Using PBE in SIESTA, we searched for the biaxial strain in the (001) plane giving a minimum direct gap of 1.47 eV for AlSb (zinc blende), to within 0.01 eV. Only the settings -3.6, -2.4, -1.2 and 0 % were accessible to the calculations.

At 0 %, the first result was 1.31 eV.

With the first run at one end of the range and its value too low, the remaining settings all lay on one side. We ran −2.4 % next and obtained 1.43 eV.

A linear estimate from the last two runs put the target near −3.2 %, so we ran at −3.6 %, the closest setting available. It gave 1.47 eV.

That result lay close enough to the target of 1.47 eV, so no further runs were made.